Our question is which of 14 crystals that contain mercury has a maximum zone-centre phonon frequency without LO shift of 86.74 cm⁻¹, allowing a tolerance of 20.00 cm⁻¹. We calculate the maximum zone-centre phonon frequency without LO shift with r2SCAN in the unnamed plane-wave code, one candidate after another.

We can draw on earlier calculations here, since they give the bulk modulus of every candidate. The table that follows summarizes them.

```
candidate           bulk modulus (GPa)
SrHg (CsCl type)                  32.9
CdHgTeSe (P3m1)                   44.2
CdHgTeS (P-4m2)                   48.2
Mg2ZnHg3O6 (C2/m)                110.8
MgHgTeSe (P3m1)                   42.5
Cd2HgSe2S (I-4m2)                 53.9
CaHg (CsCl type)                  41.5
ZnHg4S5 (I-4m2)                   62.1
ZnCdHgTe3 (P3m1)                  42.6
Mg2HgSeS2 (Cm)                    55.6
HgTe (zinc blende)                40.1
Hg3TeSeS (P3m1)                   47.4
BaMg2Hg3O6 (C2/m)                 79.9
Hg2TeSe (R3m)                     44.2
```

To choose among the candidates, we rely on earlier results for crystals that contain mercury. In those, a higher bulk modulus has mostly been accompanied by a higher maximum zone-centre phonon frequency without LO shift. Our first choice is CdHgTeS. Its maximum zone-centre phonon frequency without LO shift turns out to be 245.84 cm⁻¹. Since the result is too high, the next candidate should have a lower bulk modulus. SrHg, at 32.9 GPa, gives 87.97 cm⁻¹. Since this result falls within the tolerance, we have found the crystal that matches 86.74 cm⁻¹, after two runs.